## Searching films with (101) faces that contain oxygen for a target ionisation energy

The question is which of 11 films with (101) faces that contain oxygen has an ionisation energy of 7.60 eV, within 0.20 eV. We calculate the ionisation energy one candidate at a time with r2SCAN in the unnamed code.

For each candidate, the mean nearest-neighbour distance from earlier calculations is listed below.

```
candidate,crystal structure,film,mean nearest-neighbour distance (Å)
Bi2TeO2(101),I4/mmm,11.4 Å,2.3887
HfSnO4(101),I4_1/amd,9.7 Å,1.9526
Ba3Lu2O6(101),I4/mmm,8.4 Å,2.2479
CaWO4(101),I4_1/a,4.7 Å,1.8525
YVO4(101),I4_1/a,4.6 Å,1.7874
ScVO4(101),I4_1/a,13.2 Å,1.7805
GeO2(101),P4_12_12,4.1 Å,1.7603
BeO(101),P4_2/mnm,7.0 Å,1.5444
TiO2(101),P4_2/mnm,9.9 Å,1.8375
MgTaNbO6(101),P-42_1m,8.4 Å,1.8958
ZrSO(101),P4/nmm,9.3 Å,2.2720
```

The choice is guided by earlier results for films with (101) faces that contain oxygen, where a larger mean nearest-neighbour distance usually came with a lower ionisation energy.

The first candidate is ScVO4(101), and its ionisation energy comes out at 6.78 eV.

Too low. Next is BeO(101), whose mean nearest-neighbour distance is smaller at 1.5444 Å, and it gives 7.48 eV.

This one is within tolerance: BeO(101) comes out at 7.48 eV against a target of 7.60 eV, found in two runs.